# Searching crystals of space group C2/m for a target band gap

We look for a band gap of 3.8 eV, within 0.1 eV, among 12 crystals of space group C2/m. One crystal is calculated at a time. The method is HSE03, and the program is VASP 6.6.1. The crystal structures were relaxed with PBE before these calculations.

For every candidate, the mean atomic mass is already available. The list follows.

| candidate | mean atomic mass (u) |
|---|---|
| TiO2 | 26.62 |
| Hf2SiGeO8 | 48.81 |
| Li12IBr2Cl9 | 28.71 |
| LuInO3 | 67.56 |
| Zn2P2O7 | 27.70 |
| Sc2Al3GaN6 | 27.05 |
| CaMnTe2 | 87.55 |
| SiGeSn2O8 | 38.84 |
| NbCuO3 | 40.89 |
| Li2CoRhO4 | 29.96 |
| V2Zn2O7 | 31.33 |
| Zn2As2O7 | 35.69 |

Earlier results for crystals of space group C2/m show a trend. Those with a higher mean atomic mass mostly have a smaller band gap. This trend guides the choice of candidates. The first crystal tried is CaMnTe2, with a band gap of 1.9 eV. The value falls short of the target. The search moves to a lower mean atomic mass. LuInO3 has 67.56 u and gives 3.8 eV. This matches the target of 3.8 eV within the tolerance. The search ends with this crystal.